# Screening of crystals that contain oxygen for a chosen value of the band gap

This search targets a band gap of 3.0 eV (within 0.2 eV) among 11 crystals that contain oxygen. I calculate candidates one by one with mBJ in VASP. The geometries come from an earlier relaxation with PBEsol, not from the method used for the properties. I use the known mean atomic mass of the candidates, given below, to guide the search.

```
candidate          mean atomic mass (u)
LiAlO2 (R-3m)                        16
ZrTiO4 (P-4m2)                       34
AlGaO3 (R-3c)                        29
LuScTa2O8 (P2)                       59
ScGa2InO6 (Cm)                       40
Cs4H4SeS3O16 (P1)                    35
TaAlO4 (Cmmm)                        45
K3TaO8 (I-42m)                       36
Sr4As2O (I4/mmm)                     74
Ce2HfO6 (P-3m1)                      62
NaTiSnBiO6 (R3)                      49
```

Since earlier results for crystals that contain oxygen mostly pair a higher mean atomic mass with a smaller band gap, I use the mean atomic mass to pick which candidate to try.

LiAlO2 is calculated first and gives 8.4 eV.

With the result above the target, I move to Ce2HfO6, whose mean atomic mass of 62 u is higher. The calculation gives 1.9 eV.

Since the value is too low, the next candidate should have a lower mean atomic mass. I take NaTiSnBiO6 (49 u), which yields 3.0 eV.

The value agrees with 3.0 eV within the tolerance, so this crystal is the answer to the search.